I want to find the strain along [110] under uniaxial stress at which AgSbSe2 (P4/mmm) has a density of 7.141 g/cm³, within 0.005 g/cm³. For this I use PBEsol in GPAW 26.7.0. I can only run the calculation at -0.75, 0, +0.75 and +1.5 %, so I will restrict the search to these settings.

Starting at 0 %, I find 7.108 g/cm³. So far the result is too low, and I know that stretching a crystal usually lowers its density. That points me to -0.75 %. It gives 7.139 g/cm³. This is near enough to 7.141 g/cm³, and the search is finished.